Finding the biaxial strain in the (001) plane that gives YNbO4 (P2_1) a chosen mean nearest-neighbour distance

Calculations with TPSS, run in VASP 6.6.1, can tell us at which biaxial strain in the (001) plane the mean nearest-neighbour distance of YNbO4 (P2_1) comes to 2.051 Å, within a tolerance of 0.001 Å. The calculations can only be carried out at a fixed set of settings, namely -3, -2, -1 and 0 %.

The first run, at -2 %, gives 2.047 Å. It is known that stretching a crystal usually moves its atoms apart. Because the result obtained so far is too low, the next run uses 0 %, and it yields 2.055 Å. A linear estimate from the last two runs puts the target near -1.0 %. The nearest setting we can use is -1 %, and it yields 2.051 Å. With this, the target of 2.051 Å is met within the tolerance, and no further runs are needed.